### Which volume per atom gives Na (diamond) the pressure we want

What volume per atom puts the pressure of Na (diamond) at 3.0 GPa? Within 0.3 GPa is good enough. We try settings one by one with PBE in VASP. Runs are possible at 28.153, 34.578, 40.64, 42.2, 47.725, 49.893, 51.094 and 52.062 Å³. That's the full list.

The first run is at 51.094 Å³, and it gives 0.2 GPa. Our value is too low. Because a smaller volume means a higher pressure, the next step is 47.725 Å³. It gives 0.5 GPa. Still short of the target. We go further, to 40.64 Å³. There it's 1.4 GPa. Put a straight line through those two points. The target sits at roughly 28.04 Å³. We run 28.153 Å³, the nearest setting, and get 6.0 GPa. A linear estimate from the last two runs says about 36.30 Å³. Closest available is 34.578 Å³. It gives 2.9 GPa. That is close enough to 3.0 GPa. The search is done after five runs.